The question was at which strain along [100] under uniaxial stress the uniaxial stress of SrI2 (Pnma) reached 0.34 GPa, within 0.03 GPa. We answered it with PET-MAD-S 1.6 calculations in UPET 0.3.1. The available settings were -1.5, -0.75, +0.75 and +1.5 %. No others could be used.

First we tried -1.5 %. That gave -0.35 GPa. The current value was too low. The next step followed from the fact that more stretching needs more tensile stress. We chose +0.75 %. It gave 0.16 GPa. A straight line through the last two runs reached the target at about +1.54 %. The nearest available setting was +1.5 %. It gave 0.32 GPa. That met the tolerance. The search was over after three runs.